The search covers 9 crystals of space group P-6m2. For each candidate, SIESTA 5.4.2 calculates the density with PBEsol. The target is 2.3 g/cm³, with a tolerance of 0.2 g/cm³.

The following table lists the mean atomic mass of the candidates, which is already known.

```
candidate,mean atomic mass (u)
Na4SrCS,32.0
TaVBe2C2,45.7
Y2Mg3In3,74.4
HfTi7S8,48.1
CsLi2CuS2,45.7
Ca3SeS2,43.9
TaNbN2,75.5
Pb4Se3S,137.2
ZrNbN2,53.0
```

Among crystals of space group P-6m2, a higher mean atomic mass mostly goes with a higher density. The search uses this to choose the next candidate.

The search starts with Y2Mg3In3. The result is 4.7 g/cm³. The value exceeds the target. A crystal with a lower mean atomic mass is chosen next: ZrNbN2, at 53.0 u. It gives 7.9 g/cm³. The result for ZrNbN2 moved away from the target, against the rule of thumb. So the mean atomic mass is not all that counts. The search continues. Since the value is too high, the next crystal needs a lower mean atomic mass. Na4SrCS has a mean atomic mass of 32.0 u. Its calculated value is 2.3 g/cm³. This is the crystal the search was looking for. It was found after three runs.